## Setting the band gap of Zn2GeSnO6 (R3) by adjusting the strain along [0001] under uniaxial stress

Question: at which strain along [0001] under uniaxial stress does the band gap of Zn2GeSnO6 (R3) reach 3.01 eV, within 0.01 eV? Calculations with HSE06@PBE in GPAW answer it. Before these calculations, the crystal structures had been relaxed with PBEsol. Settings are limited to -1.5, 0, +1.5 and +3 %.

The search starts at +1.5 %, which gives 3.14 eV.

The result is too high. To find the direction, a second run is made at 0 %, which gives 3.25 eV.

A straight line through the two latest runs hits the target at about +3.3 %. At +3 %, the nearest available setting, the result is 3.01 eV.

With this result inside the tolerance, the search is complete.